Screening crystals of space group Fm-3m that contain bromine for a target mean nearest-neighbour distance

The target is a mean nearest-neighbour distance of 2.9227 Å, within 0.0090 Å. There are 9 crystals of space group Fm-3m that contain bromine to choose from. Each is calculated in turn with PBEsol in VASP 6.6.1. The table below gives the mean atomic mass of each candidate, which is already known.

```json
[
  {"candidate": "Rb2PdBr6", "mean atomic mass (u)": 84.1},
  {"candidate": "Cs2CdHgBr6", "mean atomic mass (u)": 105.8},
  {"candidate": "Rb2SbBr6", "mean atomic mass (u)": 85.8},
  {"candidate": "Cs2CuPbBr6", "mean atomic mass (u)": 101.6},
  {"candidate": "Rb2CuPbBr6", "mean atomic mass (u)": 92.1},
  {"candidate": "CsRbCd2Br6", "mean atomic mass (u)": 92.3},
  {"candidate": "KBa2BrO6", "mean atomic mass (u)": 49.0},
  {"candidate": "K2CuPbBr6", "mean atomic mass (u)": 82.8},
  {"candidate": "Na2CuPbBr6", "mean atomic mass (u)": 79.6}
]
```

Earlier results for crystals of space group Fm-3m that contain bromine show a trend. Those with a higher mean atomic mass mostly have a larger mean nearest-neighbour distance. We use this to guide the choice.

First, K2CuPbBr6 is calculated. The result is 2.8264 Å.

The value falls short of the target. Rb2SbBr6, whose mean atomic mass is higher at 85.8 u, is calculated next. It gives 2.9167 Å.

The result is close enough to the target of 2.9227 Å. This crystal is the answer, found after two runs.